# Adjusting pressure to reach a chosen density in Zr2TiO6 (P-3m1)

The question addressed is which pressure gives Zr2TiO6 (P-3m1) a density of 5.747 g/cm³ to within 0.010 g/cm³. The answer comes from a series of PBE calculations in VASP. No runs can be made between the listed settings, which are 0, 3, 6 and 12 GPa.

Starting at 6 GPa, the workflow obtains 5.815 g/cm³.

The value obtained so far is too high. Because pressure raises the density, the search moves to 0 GPa, which gives 5.676 g/cm³.

A straight line through the last two runs reaches the target at about 3.1 GPa. The nearest available setting is 3 GPa, which gives 5.747 g/cm³.

The result is within the tolerance, so the workflow accepts it and stops the search.

The following table gathers the runs from the preceding steps, kept in the order in which they were made.

| pressure (GPa) | density (g/cm³) |
|---|---|
| 6 | 5.815 |
| 0 | 5.676 |
| 3 | 5.747 |